**Searching crystals that contain tin for a target minimum direct gap**

I look among 12 crystals that contain tin for one with a minimum direct gap of 0.630 eV within 0.100 eV, calculating each candidate in turn with PBE in GPAW 26.7.0.

The table gives the mean nearest-neighbour distance of each candidate, taken from earlier calculations.

\begin{tabular}{lr}
\hline
candidate & mean nearest-neighbour distance (Å) \\
\hline
Ge2SnTe3 (I4/mmm) & 2.98 \\
BaSnS3 (P6\_3/mmc) & 2.75 \\
Ge2SnTe2Se (P3m1) & 2.86 \\
MgAl4SnO8 (F-43m) & 1.99 \\
SrMoSnO6 (P312) & 2.03 \\
LaTaSn2O6 (C2/m) & 2.10 \\
ZrSnO4 (Cmmm) & 2.10 \\
Pt2Sn2SeS7 (Cm) & 2.45 \\
Si9SnC2 (P3) & 2.02 \\
SrTi2SnO6 (P4/mmm) & 2.13 \\
Ca2TiSnO6 (Pmm2) & 2.03 \\
BaSrHfSnO6 (F-43m) & 2.25 \\
\hline
\end{tabular}

For crystals that contain tin, a larger mean nearest-neighbour distance has mostly gone with a smaller minimum direct gap in earlier results, and this guided my choice.

SrMoSnO6 comes first, and its minimum direct gap is 2.061 eV. Too high, so next comes BaSnS3 with a larger mean nearest-neighbour distance of 2.75 Å, giving 0.563 eV. With this result, the search is complete. This is the crystal I was after.